The question here concerns Si3Ge (P2_1/m): what pressure brings its band gap to 0.212 eV, give or take 0.005 eV? Calculations with PBE, carried out in VASP, provide the answer. The settings available for the runs are limited to 0, 1.5, 3 and 4.5 GPa.

At 0 GPa, the initial run gives a value of 0.303 eV. The first run already used a setting at one end of the available range, and its value came out too high. Only settings on one side of it are therefore left to try, so the search moves on to 1.5 GPa, which gives 0.273 eV. From the last two points, a straight line hits the target at about 4.6 GPa. Running at 4.5 GPa, as close as the settings allow, yields 0.210 eV. With this result inside the tolerance, the search stops, having taken three runs in total.

To close this part, the table below summarizes every run in the sequence in which it was carried out.

```
pressure (GPa),band gap (eV)
0,0.303
1.5,0.273
4.5,0.210
```